At which strain along [010] under uniaxial stress does the uniaxial stress of Co3NiCu2 (Cm) come to -2.44 GPa, within 0.50 GPa? MACE-MPA-0 calculations in MACE 0.3.16 were used to find out. Runs were possible only at -2, -1, +1 and +2 %.

The first run, at +2 %, gave 4.21 GPa. The last result was too high. The next setting, +1 %, was chosen on the side indicated by the fact that more stretching needs more tensile stress. It gave 2.24 GPa. By linear estimate from the two latest runs, the target lay near -1.4 %. The next run used -1 % and gave -2.55 GPa. The tolerance was met, and the search ended here.